The task is to find, among 10 crystals of the NiAs type that contain phosphorus, one with a lattice parameter a of 3.564 Å within 0.020 Å. Candidates are calculated one by one with PBEsol in VASP. The mean atomic mass of the candidates, known in advance, is listed below.

| candidate | mean atomic mass (u) |
|---|---|
| AlP | 29.0 |
| CrP | 41.5 |
| VP | 41.0 |
| MnP | 43.0 |
| LaP | 84.9 |
| GaP | 50.3 |
| BP | 20.9 |
| FeP | 43.4 |
| NiP | 44.8 |
| WP | 107.4 |

For crystals of the NiAs type that contain phosphorus, earlier results link a higher mean atomic mass to a larger lattice parameter a in most cases. The choice of the next candidate follows this trend.

The calculation for FeP comes first and yields 3.271 Å.

This is too low, so the next candidate has a higher mean atomic mass: GaP, at 50.3 u. It gives 3.562 Å.

This crystal meets the target of 3.564 Å within the tolerance and is the one that was looked for.